# Selecting from crystals of space group R3m by volume per atom

Using GFN1-xTB in tblite, we calculate the volume per atom of 11 crystals of space group R3m one after the other until one reaches 10.706 Å³ within 0.600 Å³.

We know the mean atomic mass of all candidates in advance, as the table below shows.

| candidate | mean atomic mass (u) |
|---|---|
| In3BP4 | 60 |
| Ga3In4As7 | 85 |
| GaAlP2 | 40 |
| Ga4As2PN | 59 |
| AlB3As2N2 | 30 |
| In5AsP4 | 77 |
| Al4Ga3As3P4 | 48 |
| Ga3PO7 | 32 |
| Al2Ga3As2P3 | 51 |
| Al4As2PN | 38 |
| B4As2PN | 30 |

The choice of candidates draws on earlier results for crystals of space group R3m: within this group, a larger volume per atom mostly accompanies a higher mean atomic mass. For In5AsP4, our first candidate, the calculation yields 26.863 Å³. The value lies above the target. We therefore choose AlB3As2N2, with a lower mean atomic mass of 30 u, and obtain 11.020 Å³. The result meets the target of 10.706 Å³, so this crystal is the one sought.